Selecting from crystals that contain indium by band gap

The question here is which of 14 crystals that contain indium has a band gap of 3.160 eV, within 0.100 eV. The band gap is calculated one candidate at a time with PBEsol in SIESTA 5.4.2. The crystal structures used here had been relaxed beforehand with PBE. For all candidates, the mean atomic mass is known in advance. The values are as follows.

```
candidate,structure,mean atomic mass (u)
La2Ga5In5Co,I-4m2,97
Ga2In3AsP4,R3m,68
TiIn,WC type,81
In2S3,R-3c,65
Al5InN6,C2/m,28
La2ScInO6,P4/mmm,53
AlGaIn2O6,P-6m2,42
ScAlInN3,P2_1/m,38
Ga3InP4,Cm,56
Ga5InN6,R3,46
Al2GaInSb2As2,Pm,79
In2AsP,Cm,84
In6WO12,R-3,56
TaInSn2O6,P4/mmm,63
```

Among crystals that contain indium, a higher mean atomic mass has mostly gone together with a smaller band gap in earlier results. The search uses this as a guide.

We start with Ga3InP4, which gives 0.883 eV. Since the value is too low, the next candidate is Al5InN6, with a lower mean atomic mass of 28 u. Its result is 3.201 eV. The search is complete after two runs, with this crystal as the result.